### Which biaxial strain in the plane normal to [001] brings the shortest interatomic distance of W (bcc) to its target value

For W (bcc) we set out to find the biaxial strain in the plane normal to [001] at which its shortest interatomic distance reaches 2.728 Å, within 0.002 Å, by calculation with LDA in the unnamed plane-wave code. The calculations could only be carried out at -3, -2.5, -1.5, -1, -0.5, 0, +0.5, +1, +1.5, +2 and +3 %, so the answer has to be read from these settings.

Our starting point was 0 %, where the calculation gave 2.715 Å.

Since stretching a crystal usually moves its atoms apart, and the value found so far was too low, the search shifted to +1 %, where the result was 2.727 Å. Since this is within the tolerance, the search was complete.